Determination of the biaxial strain in the (0001) plane at which W2Mo (CdI2 type) reaches a target minimum optical phonon frequency

This search determines the biaxial strain in the (0001) plane that brings the minimum optical phonon frequency of W2Mo (CdI2 type) to 141.9 cm⁻¹, within 1.0 cm⁻¹. Calculations use PBEsol and are performed in VASP. Runs are available only at the following settings: -1.5, 0, +1.5 and +3 %.

Run 1, at 0 %: 159.6 cm⁻¹.

Since the value exceeds the target and a single point gives no slope, a run at +1.5 % follows. Result: 151.0 cm⁻¹.

A straight line through the two most recent results crosses the target at approximately +3.1 %. Calculated at +3 %: 142.4 cm⁻¹.

This meets the target within the tolerance, which concludes the search.

All runs described above are listed below in order of execution.

```
strain (%),min. optical phonon at Γ (cm⁻¹)
0,159.6
1.5,151.0
3,142.4
```